### Selection from crystals of space group P4/nmm by density

Calculations with rev-vdW-DF2 in VASP 6.6.1 were performed for one candidate at a time, to identify which of 9 crystals of space group P4/nmm has a density of 6.79 g/cm³ within 0.10 g/cm³.

Known values of the mean atomic mass for the candidates are as follows.

| candidate | mean atomic mass (u) |
|---|---|
| ZnSn2O3 | 58.5 |
| ZnGe2O3 | 43.1 |
| TiCu | 55.7 |
| BiClO | 86.8 |
| MgCuO2 | 30.0 |
| GeSnTe2 | 111.6 |
| ZnPb2O3 | 88.0 |
| CdCuO2 | 52.0 |
| SnPbF4 | 67.0 |

Earlier results for crystals of space group P4/nmm show that those with a higher mean atomic mass mostly have a higher density. This trend guided the choice of candidates. Starting with BiClO, the density comes out as 7.67 g/cm³. This is above the target, so a crystal with a lower mean atomic mass was chosen next: SnPbF4, whose mean atomic mass is 67.0 u. It gives 6.86 g/cm³. This crystal is the one sought, and the search ends after two runs.